# Setting the share of Sc replaced by In to obtain a target longitudinal speed of sound for ScN (rock salt)

Using SIESTA 5.4.2 and LDA, we look for the share of Sc replaced by In at which the calculated longitudinal speed of sound of ScN (rock salt) equals 10.23 km/s, allowing a deviation of 0.20 km/s. For this task, the runs have been set up at 0, 25, 50, 75 and 100 % and at no other settings.

The first calculation, at 75 %, yields 6.66 km/s. The result falls short of the target. To find out which way to move, we need a second run, at 100 %, and this one gives 6.19 km/s.

This step took us the wrong way. On the other side, at 50 %, the calculation gives 7.41 km/s. The result improved but did not reach the target, so we continue to 0 %, where the calculation gives 10.14 km/s. This meets the target of 10.23 km/s within the tolerance, and the search is complete.